At what strain along [001] under uniaxial stress does the mean nearest-neighbour distance of PdPtTe2 (Pmmm) come to 2.627 Å? A result within 0.001 Å is accepted, and each run is made with PET-OMat-S in UPET. It is assumed that runs are possible at -1.5, 0, +1.5 and +3 % and at no other settings.

The search is begun at 0 %, where 2.629 Å is found. It is known that stretching a crystal usually moves its atoms apart. With the current value too high, the setting is therefore moved to −1.5 %, and 2.626 Å is obtained. Since this lies within the tolerance, no further run is needed.